# Which of the crystals that contain sulfur has the band gap we want

You wanted to know which of the 13 crystals that contain sulfur has a band gap of 2.57 eV, within 0.10 eV. Since the band gap has to be calculated for one candidate at a time, I ran them one after another with PW91 in Elk. For the structures, I took the ones previously relaxed with PBE.

Below is a table of the candidates with their mean atomic mass, known in advance.

```
candidate    structure  mean atomic mass (u)
HgS           wurtzite                 116.3
PbSnS2          P4/mmm                  97.5
CdS        zinc blende                  72.2
Be2SeS           P-4m2                  32.3
MgS           wurtzite                  28.2
Mg3Se2S          I-4m2                  43.8
Cd3Se2S          I-4m2                  87.9
LaS          rock salt                  85.5
Be4Se3S          P-43m                  38.1
BeS        zinc blende                  20.5
ZnS             P6_3mc                  48.7
CdS           wurtzite                  72.2
GaCuS2             R3m                  49.3
```

For crystals that contain sulfur, earlier results show the mean atomic mass and band gap mostly move in opposite directions: where the mean atomic mass is higher, the band gap is mostly smaller. That guided the choice.

I started with BeS, whose band gap came out at 3.16 eV.

That is too high, so next I took a crystal with a higher mean atomic mass: Be2SeS, whose mean atomic mass is 32.3 u. It gave 2.53 eV.

This time the result was 2.53 eV for Be2SeS, close enough to 2.57 eV, and two runs had been enough.